The task in this exercise is to find the share of O replaced by S that brings the lattice parameter a of BaO (rock salt) to 5.78 Å, to within 0.04 Å, using PBEsol as implemented in VASP. Calculations are available only at the following settings: 0, 25, 50, 75 and 100 %.

Starting at 100 %, the calculation yields 6.33 Å. Our first choice was an extreme setting, and it produced a value that is too high. Only one side of the range is left to search. Running 75 % gives 6.18 Å.

Drawing a straight line through the last two points gives an estimate of about 8 %. We run the nearest setting, 0 %, and get 5.49 Å. Next, a straight line through the two latest points suggests about 32 %. The nearest available choice, 25 %, yields 5.77 Å. We have reached the target of 5.78 Å within the tolerance, so we stop.